Calculations with PBE in VASP locate the strain along [100] under uniaxial stress at which the volume per atom of Li2CuW2O8 (P-1) comes to 11.021 Å³, accepting a deviation of 0.020 Å³. We compute this quantity only at -3, -1.5, 0, +1.5 and +3 %.

The first run, at 0 %, gives 11.258 Å³.

Because stretching a crystal usually gives it more volume and the present value is too high, we choose -3 % as the next setting. It gives 11.017 Å³.

This result lies within the tolerance, and the search ends.

By interpolation between the runs, the exact target of 11.021 Å³ corresponds to about -2.95 %.